My aim was to find a crystal among 10 films with (001) faces with an electron affinity of 4.550 eV, allowing a deviation of 0.100 eV. Each candidate was calculated separately with PBEsol in GPAW 26.7.0. For the geometry of each crystal I used structures relaxed earlier with r2SCAN.

For each candidate, the band gap is known from earlier calculations, as shown in the following table.

```
candidate    crystal structure                    film  band gap (eV)
AlSiP3(001)               Pnma                   9.1 Å          0.243
SnS2(001)                Fd-3m                   7.8 Å          0.953
NaI(001)             rock salt                  12.8 Å          3.676
PtSbAs(001)              P2_13                   6.2 Å          0.304
AlN(001)             rock salt                   6.1 Å          3.548
MgO(001)                     –  8 Å, Mg at the surface          3.803
AgReO4(001)             I4_1/a                   5.8 Å          1.817
BaGeO3(001)         P2_12_12_1                   6.4 Å          3.540
InCl(001)                 Cmcm                  11.2 Å          1.739
AgCl(001)            rock salt                   5.5 Å          1.266
```

My choice was guided by a trend in earlier results for films with (001) faces: those with a larger band gap mostly have a smaller electron affinity.

The search started with SnS2(001), whose electron affinity turned out to be 4.874 eV.

The value was too high. I therefore picked AgCl(001), with a larger band gap of 1.266 eV, and got 4.557 eV.

This crystal is the one I was looking for, so the search ended there.